**Search over biaxial strain in the (11-20) plane for a target in-plane stress of AlGaO3 (R3m)**

Search over biaxial strain in the (11-20) plane for AlGaO3 (R3m). Target in-plane stress: −5.7 GPa within 0.5 GPa. Each run is a PBEsol calculation in VASP. The choice is limited to -1.6, -0.8, +0.8 and +1.6 %. Runs at other settings are not possible.

The search starts at +0.8 %, which gives 2.7 GPa.

The result is too high. From physics, more stretching needs more tensile stress. That points to −1.6 % as the next setting. −1.6 % gives −5.5 GPa.

This is within the tolerance. The search ends here.